Target: shear modulus = 70.26 GPa ± 6.00 GPa. Candidates: 11 crystals with the wurtzite structure. Method: PBE in CP2K 2026.2, one candidate per run.

Values of mean nearest-neighbour distance for the candidates, from earlier calculations:

\begin{tabular}{lr}
\hline
candidate & mean nearest-neighbour distance (Å) \\
\hline
AlP & 2.38 \\
AlAs & 2.48 \\
AlN & 1.90 \\
CdSe & 2.69 \\
GePb & 2.79 \\
WC & 1.98 \\
InAs & 2.68 \\
GeSn & 2.69 \\
BP & 1.96 \\
BN & 1.57 \\
WN & 2.00 \\
\hline
\end{tabular}

The choice is guided by earlier results for crystals with the wurtzite structure, in which a larger mean nearest-neighbour distance was mostly accompanied by a lower shear modulus.

Run 1: AlN, 122.72 GPa. The value is above the target, which calls for a larger mean nearest-neighbour distance. WN, at 2.00 Å, gives 73.21 GPa. With this result the crystal matches the target of 70.26 GPa within the tolerance, and the search stops.